Which of 8 films that contain tellurium has an ionisation energy of 5.37 eV, within 0.02 eV? The ionisation energy is calculated with PBEsol+D3 in SIESTA 5.4.2, one candidate at a time.

Each candidate's band gap is available from earlier work, summarised here:

| candidate | crystal structure | film | band gap (eV) |
|---|---|---|---|
| HgCdTe2(100) | Pmn2_1 | 9.2 Å | 1.53 |
| CdTe(11-20) | wurtzite | 6.9 Å | 2.09 |
| ZnTe(10-10) | – | 7 Å, Te at the surface | 1.94 |
| HgTe(10-10) | wurtzite | 4.0 Å | 1.49 |
| Hg5TeSe4(100) | I-4m2 | 6.6 Å | 0.88 |
| Zn3Te2Se(11-20) | P3m1 | 8.5 Å | 1.94 |
| Zn2TeSe(10-10) | – | 7 Å, Se at the surface | 2.15 |
| ZnHg2Te3(010) | Imm2 | 6.9 Å | 1.34 |

For films that contain tellurium, earlier data suggest the band gap and the ionisation energy mostly rise together: a larger band gap usually means a higher ionisation energy. This steers the search.

For the first candidate, Zn2TeSe(10-10), the calculated ionisation energy is 5.80 eV.

The result is above the target. Moving to a smaller band gap, we try HgTe(10-10) (1.49 eV), which gives 4.99 eV.

That is too low, so a crystal with a larger band gap is next: CdTe(11-20), whose band gap is 2.09 eV. It gives 5.38 eV.

With 5.38 eV, the crystal CdTe(11-20) meets the target. That took three runs in total.